We look for a crystal among 9 crystals of space group P1 with a longitudinal speed of sound of 4.266 km/s, to within 0.100 km/s. Each run covers one candidate, with PET-OMat-S in UPET. For guidance, the table gives the mean atomic mass of every candidate, already known.

```
candidate        mean atomic mass (u)
Li4Al2Ga2Te5Se3                 68.51
HfMn3Fe3Si4Ge2                  59.11
Mg3Zn2Cd5Se4S6                  63.70
Li2AlGaTe2Se2                   65.47
TaVMoO8                         41.44
Mg3CdSi2Ge2N8                   31.18
Co6PtRh4Ir                      96.04
HfMn3Fe3Si5Ge                   55.68
AlGaIn2Se4S2                    70.63
```

Earlier results for crystals of space group P1 show that those with a higher mean atomic mass mostly have a lower longitudinal speed of sound. This guides the choice.

1. Starting with HfMn3Fe3Si5Ge, we obtain a longitudinal speed of sound of 6.431 km/s.
2. Since the value is too high, we pick AlGaIn2Se4S2, whose mean atomic mass is higher at 70.63 u. The result is 4.137 km/s.
3. A linear estimate from the last two results places the target near a mean atomic mass of 69.79 u. The closest remaining candidate is Li4Al2Ga2Te5Se3, at 68.51 u, which gives 3.501 km/s.
4. Contrary to the rule of thumb, Li4Al2Ga2Te5Se3 moved the result away from the target. Mean atomic mass alone does not decide it, and we go on. Since the value is too low, we pick Mg3Zn2Cd5Se4S6, whose mean atomic mass is lower at 63.70 u. The result is 4.288 km/s.

The target of 4.266 km/s is met, and the search ends with this crystal.